This search looked for a crystal among 13 sheets that contain platinum with an ionisation energy of 7.065 eV, within 0.060 eV. The ionisation energy was computed one candidate at a time, with LDA in VASP 6.6.1.

The following table gives the mean nearest-neighbour distance of the candidates, which had been calculated earlier.

```
candidate,form,mean nearest-neighbour distance (Å)
Zr2PtSnS8,single layer,2.44
PtSnSeS3,single layer,2.42
PtSnSe2S2,single layer,2.45
Zr2PtSe6,single layer,2.56
PtTe2,single layer,2.66
PtSe2,"parallel, Se over a deeper Se",2.49
PtO2,single layer,2.02
PtSnSe4,single layer,2.53
PtS2,2 layers,2.37
PtSnTeSeS2,single layer,2.49
ZrHfPtS6,single layer,2.43
PtSnS4,2 layers,2.40
HfPt2S6,single layer,2.39
```

For sheets that contain platinum, earlier results had shown that a larger mean nearest-neighbour distance mostly went with a lower ionisation energy. The next candidate was chosen with this in mind. For the first candidate, PtSnSeS3, the ionisation energy was 5.883 eV. This was too low, so a crystal with a smaller mean nearest-neighbour distance was chosen next: PtO2, whose mean nearest-neighbour distance was 2.02 Å. It gave 7.101 eV. This identified the crystal that had been sought, so no more candidates were checked.